Which of 13 silver-doped crystals has a change in volume per atom of 0.7 %, within 0.1 %? The change in volume per atom was calculated for one candidate at a time with PET-OMat-S in UPET.

For each candidate, the distance to the site's neighbours has already been calculated. These values are collected below.

```
candidate   crystal structure                                                               defect  mean distance to neighbours (Å)
MnNiHO3                Cmc2_1                                           Ag-doped, cell of 24 atoms                           2.1559
ZnCd3Se2S2               P3m1                                           Ag-doped, cell of 32 atoms                           2.6345
LaAu2Si2               I4/mmm                                           Ag-doped, cell of 25 atoms                           2.6283
PtRu                   P4/mmm  Ag-doped, −1.6% biaxial strain in the (001) plane, cell of 32 atoms                           2.7844
HfZnCu2S4                 I-4                                           Ag-doped, cell of 32 atoms                           2.5235
Fe                        bcc                                           Ag-doped, cell of 32 atoms                           2.5583
MgCu2O3                  Pmmn                                           Ag-doped, cell of 48 atoms                           2.1753
Ti2VPt                Heusler                                           Ag-doped, cell of 32 atoms                           2.7459
MgTiB2O6                  R-3                                           Ag-doped, cell of 40 atoms                           2.2984
Li2AuGe                 F-43m                                           Ag-doped, cell of 32 atoms                           2.7232
Al3NiCu                  P3m1                                           Ag-doped, cell of 30 atoms                           2.6723
NaLi7O4                 P-43m                                           Ag-doped, cell of 48 atoms                           2.3685
MgAuPd6                P4/mmm                                           Ag-doped, cell of 32 atoms                           2.8436
```

For silver-doped crystals, earlier results indicate that the change in volume per atom is mostly smaller where the distance to the site's neighbours is larger. The choice of candidates follows this tendency.

A first calculation on Ag-doped MgAuPd6 yields 0.5 %.

The next candidate is Ag-doped PtRu, selected for its smaller distance to the site's neighbours of 2.7844 Å, since the previous value was too low. Its result is 0.7 %.

The search ends with Ag-doped PtRu, whose value of 0.7 % meets the target. In total, two runs were needed.